This section searches 10 crystals that contain vanadium for a formation energy of -1.20 eV/atom, with a tolerance of 0.10 eV/atom. The formation energy of each candidate is computed in turn with CP2K at the LDA level.

Known values of mean atomic mass for each candidate are given in the table.

<table>
<tr><th>candidate</th><th>mean atomic mass (u)</th></tr>
<tr><td>VBiAs2Br2 (Pmm2)</td><td>94.9</td></tr>
<tr><td>V3Ga3N8 (P-6)</td><td>33.9</td></tr>
<tr><td>VS2 (R-3m)</td><td>38.4</td></tr>
<tr><td>LaYV2O8 (I-4)</td><td>38.1</td></tr>
<tr><td>Y2VAsO8 (I-4m2)</td><td>36.0</td></tr>
<tr><td>VGeS4 (I4_1md)</td><td>42.0</td></tr>
<tr><td>VSi2 (Fddd)</td><td>35.7</td></tr>
<tr><td>V3Bi2 (R-3m)</td><td>114.2</td></tr>
<tr><td>VInSi2O8 (I-4m2)</td><td>29.2</td></tr>
<tr><td>V2SiS2N2 (P-6m2)</td><td>31.7</td></tr>
</table>

The choice was guided by earlier results for crystals that contain vanadium, in which a higher mean atomic mass mostly comes with a higher formation energy.

The search begins with Y2VAsO8, which gives -2.97 eV/atom. Since the value is too low, the next candidate should have a higher mean atomic mass. VBiAs2Br2 (94.9 u) is chosen and gives -0.38 eV/atom. Too high a value calls for a lower mean atomic mass. The next candidate, VGeS4 with 42.0 u, gives -0.60 eV/atom. Since the value is too high, the next candidate should have a lower mean atomic mass. LaYV2O8 (38.1 u) is chosen and gives -3.29 eV/atom. The result is too low, so a crystal with a higher mean atomic mass is chosen next: VS2, with 38.4 u. It gives -1.14 eV/atom. The search ends here, as this crystal fits the target. In total, five runs were made.